### Screening films that contain tungsten by density of states near the Fermi level

Which of 9 films that contain tungsten reaches a density of states near the Fermi level of 0.77 states/eV per atom, within 0.03 states/eV per atom? We answer this with PBE in VASP, calculating one candidate at a time. From earlier calculations, the mean nearest-neighbour distance of every candidate is known:

```
candidate        crystal structure                     film  mean nearest-neighbour distance (Å)
TaW(010)                      Cmmm                    6.9 Å                                2.761
Hf3W3S2O10(010)                  –   10 Å, S at the surface                                2.060
AlWCN(11-20)                  P3m1                    6.2 Å                                1.924
WN(10-10)                        –    8 Å, W at the surface                                1.985
WMo3(0001)                    R-3m                    5.5 Å                                2.535
WMoSi4(010)                   Cmmm                    7.9 Å                                2.541
Ti2W3(110)                       –  11 Å, Ti at the surface                                2.725
TiNi4W(100)                   C2/m                    3.9 Å                                2.577
Ta2WSi6(001)                  C222                   19.7 Å                                2.555
```

Among films that contain tungsten, a larger mean nearest-neighbour distance mostly goes with a higher density of states near the Fermi level, according to earlier results. The search uses this to pick candidates.

First, we calculate TiNi4W(100) and obtain 1.37 states/eV per atom. Too high, so we choose WN(10-10), whose mean nearest-neighbour distance is smaller at 1.985 Å. Its result is 0.51 states/eV per atom. Too low, so we choose Hf3W3S2O10(010), whose mean nearest-neighbour distance is larger at 2.060 Å. Its result is 0.60 states/eV per atom. The result falls short of the target. We pick WMo3(0001), with a larger mean nearest-neighbour distance of 2.535 Å, and obtain 1.11 states/eV per atom. The search ends without a match. The results so far and the rule that guides the search indicate that the wanted crystal should have a mean nearest-neighbour distance between 2.060 Å and 2.535 Å, but no untried candidate falls in that range. The closest result is that of Hf3W3S2O10(010), at 0.60 states/eV per atom.